The in-plane stress of HfTiNb2N4 (Pmm2) should come to 3.4 GPa (tolerance 0.7 GPa). The biaxial strain in the (001) plane is varied, and each setting is calculated with PET-MAD-S 1.6 in UPET. The available settings are -1.5, -0.75, +0.75 and +1.5 %, and no others can be run.

The first setting tried is -1.5 %, which gives -7.1 GPa. More stretching needs more tensile stress. With the value too low, that points to -0.75 % as the next setting. Result: -3.5 GPa.

Drawing a straight line through the two latest results points to roughly +0.69 %. At +0.75 %, the nearest setting, the value is 3.3 GPa. That is within the tolerance of the target, so the search stops here.

All runs described above are listed below in the order they were made.

| strain (%) | in-plane stress (GPa) |
|---|---|
| -1.5 | -7.1 |
| -0.75 | -3.5 |
| 0.75 | 3.3 |